A search among crystals of two elements for a given Fermi velocity

We look among 14 crystals of two elements for one with a Fermi velocity of 12.1 ×10⁵ m/s, within 0.4 ×10⁵ m/s. The Fermi velocity is calculated for one candidate at a time, with PBE in the unnamed plane-wave code.

Known values of volume per atom from earlier calculations:

```
candidate,structure,volume per atom (Å³)
Fe3Co,Cmmm,11.528
Al2Mo,P4/mmm,19.165
SiSn,I-4m2,21.965
AlSn,CsCl type,22.745
MnSi2,fluorite,13.998
FeN,rock salt,8.372
NiSe,NiAs type,15.481
TiV,Cmmm,15.192
Co2Si,antifluorite,12.215
NbP,NiAs type,16.233
AlCu3,Fm-3m,12.540
Ni2Si,antifluorite,12.539
InP,rock salt,21.234
FeNi,P4/mmm,11.318
```

Earlier results for crystals of two elements show that a larger volume per atom mostly goes with a higher Fermi velocity. This guides the choice. We start with NbP. It gives 3.6 ×10⁵ m/s. Below the target, the search moves to a larger volume per atom and takes AlSn (22.745 Å³). This gives 13.2 ×10⁵ m/s. A straight line gives about 21.999 Å³ for the volume per atom. Among the remaining crystals, SiSn (21.965 Å³) is nearest. The result is 12.2 ×10⁵ m/s. SiSn yields 12.2 ×10⁵ m/s, which meets the target. The search ends here.